Among 9 crystals of space group Pmn2_1, we seek one with a mean nearest-neighbour distance of 2.5611 Å ± 0.0100 Å, computing candidates in turn with PET-OMat-S using UPET. The mean atomic mass, already known, is listed for each candidate:

```
candidate  mean atomic mass (u)
TiPtSi2                    74.8
TaNbAsP                    94.9
In2TeS                     97.3
Hf2SiPb                   148.1
Al2SeS                     41.2
NiMoSi2                    52.7
Ti2SiPb                    82.8
Zr2SiPb                   104.4
Cu3AsS4                    49.2
```

For crystals of space group Pmn2_1, earlier results link a higher mean atomic mass mostly to a larger mean nearest-neighbour distance. This guides the selection.

1. For Hf2SiPb, the first candidate, the mean nearest-neighbour distance is 2.7141 Å.
2. This is too high, so a crystal with a lower mean atomic mass follows: Zr2SiPb (104.4 u), giving 2.7524 Å.
3. The step to Zr2SiPb went the wrong way, showing that the mean atomic mass is not all that counts. We continue. To lower the result, the next candidate has a lower mean atomic mass: TiPtSi2 at 74.8 u, yielding 2.5693 Å.

The search stops here: this is the crystal sought.